Which of 13 crystals of the WC type has a density of 8.339 g/cm³, within 0.400 g/cm³? Density is calculated one candidate at a time with PET-MAD-S 1.6 in UPET 0.3.1. Candidates and their known mean atomic mass:

| candidate | mean atomic mass (u) |
|---|---|
| CuPt | 129 |
| ZrTi | 70 |
| TiO | 32 |
| CdAg | 110 |
| AlRu | 64 |
| VC | 31 |
| TiCu | 56 |
| HfN | 96 |
| HfS | 105 |
| CuIr | 128 |
| NbP | 62 |
| MoSb | 109 |
| TiRh | 75 |

For crystals of the WC type, earlier results link a higher mean atomic mass mostly to a higher density, which guides the next choice.

1. Start with MoSb. Its density is 9.198 g/cm³.
2. The result is too high, so HfS follows, its mean atomic mass lower at 105 u. Result 10.242 g/cm³.
3. Against the rule of thumb, HfS lies further from the target. Mean atomic mass is not the whole story. Continuing. To bring the result down, TiRh was tried, having a lower mean atomic mass of 75 u. It gives 8.319 g/cm³.

Done: TiRh gives 8.319 g/cm³, in three runs.